Using VASP with optB86b-vdW, we calculate the band gap of 10 crystals that contain oxygen one at a time until one comes within 0.2 eV of 2.7 eV. All calculations start from structures that had already been relaxed with r2SCAN.

The candidates and their known mean atomic mass are as follows.

| candidate | mean atomic mass (u) |
|---|---|
| BPO4 (I-4) | 17.6 |
| ZrHf3O8 (Amm2) | 62.9 |
| SrRuO3 (I4/mcm) | 47.3 |
| KClO3 (P2_1/m) | 24.5 |
| BiO2 (C2/c) | 80.3 |
| BaTa2PbO6 (P4/mmm) | 80.2 |
| HfSnO4 (I4_1/a) | 60.2 |
| NaMgBO3 (C2/c) | 17.7 |
| HfTiPb2O6 (Amm2) | 73.7 |
| Ta2O5 (C2/c) | 63.1 |

Earlier results for crystals that contain oxygen show that those with a higher mean atomic mass mostly have a smaller band gap, which helps guide the choice here.

First up is BiO2, which gives 1.3 eV.

That is too low, so we turn to a crystal with a lower mean atomic mass: Ta2O5, whose mean atomic mass is 63.1 u. It gives 3.2 eV.

Too high, so a higher mean atomic mass is called for. The next choice is HfTiPb2O6, at 73.7 u, and it yields 2.8 eV.

That settles it: this is the crystal the search set out to find.